The target is a band gap of 1.545 eV for BeSnS2 (Cm), to within 0.020 eV. Runs with PBE+D3(BJ) in VASP 6.6.1 at different values of the number of layers are used to locate it. The calculations are restricted to the following settings: 1, 2, 3 and 4 layers.

We begin at 1 layer, which yields 1.623 eV. The starting setting was at one end of the range, and the value it produced is too high. This leaves only settings on one side to try. We therefore continue with 2 layers, which yields 1.538 eV. This is within the tolerance of the target, so the search ends here.